# Strain along [010] under uniaxial stress and the density of HfTi2SiO8 (Pm)

The strain along [010] under uniaxial stress is sought at which the density of HfTi2SiO8 (Pm) comes to 5.837 g/cm³, to within 0.007 g/cm³. Runs use PBEsol with VASP. Calculations are available only at -1.5, 0, +1.5 and +3 %.

At +3 %, the starting point, the result is 5.760 g/cm³. So far the value is too low. It is known that stretching a crystal usually lowers its density. Accordingly +1.5 % is tried next and yields 5.790 g/cm³. A straight line through the last two runs reaches the target at about -0.8 %. The nearest available setting, -1.5 %, gives 5.856 g/cm³. The last two results, joined by a straight line, point to about -0.6 %. At 0 %, the nearest setting, the result is 5.823 g/cm³. The search ends without a setting that satisfies the tolerance. The results for the neighbours -1.5 % and 0 % lie on either side of 5.837 g/cm³. The better of the two is 0 %, at 5.823 g/cm³. Linear interpolation between them suggests a setting of about -0.6 %.

The runs described above appear in the following table in order of execution.

| strain (%) | density (g/cm³) |
|---|---|
| 3 | 5.760 |
| 1.5 | 5.790 |
| -1.5 | 5.856 |
| 0 | 5.823 |